**Searching among crystals that contain cadmium for a prescribed formation energy**

Which of 11 crystals that contain cadmium has a formation energy of -1.61 eV/atom, within 0.07 eV/atom? Calculations with vdW-DF-C09 in SIESTA answer this, one candidate at a time. The table below gives the mean nearest-neighbour distance of every candidate, taken from earlier calculations.

```
candidate         mean nearest-neighbour distance (Å)
MgCd2Cl6 (P-31m)                                 2.56
ZnCdO2 (P3m1)                                    2.04
Cd7Ag (Fm-3m)                                    3.04
HfCdMoO6 (P312)                                  1.99
CdS (Cmcm)                                       2.65
CdGe2SnO7 (C2)                                   1.85
CdGe4S5 (I4/mmm)                                 2.70
Cd2SO (P4/mmm)                                   2.52
BaCd2TeC (P3m1)                                  2.60
Mg4CdS5 (I-4m2)                                  2.47
CdO (rock salt)                                  2.34
```

Previous calculations on crystals that contain cadmium indicate that the formation energy is mostly higher where the mean nearest-neighbour distance is larger. This relation, limited to crystals that contain cadmium, is used to choose the next candidate.

A first calculation, for CdGe4S5, gives -0.60 eV/atom. Being too high, this points towards a smaller mean nearest-neighbour distance. The candidate CdO, with a mean nearest-neighbour distance of 2.34 Å, gives -1.41 eV/atom. Since the result exceeds the target, we turn to a smaller mean nearest-neighbour distance and take ZnCdO2, with 2.04 Å, which gives -1.32 eV/atom. The result for ZnCdO2 has moved away from the target, against the rule of thumb, so the mean nearest-neighbour distance cannot be all that counts. The search nevertheless goes on. As the last result is too high, we move to CdGe2SnO7, whose mean nearest-neighbour distance is smaller at 1.85 Å, and obtain -1.61 eV/atom. This meets the target -1.61 eV/atom within the tolerance, and the search among the crystals concludes after four runs.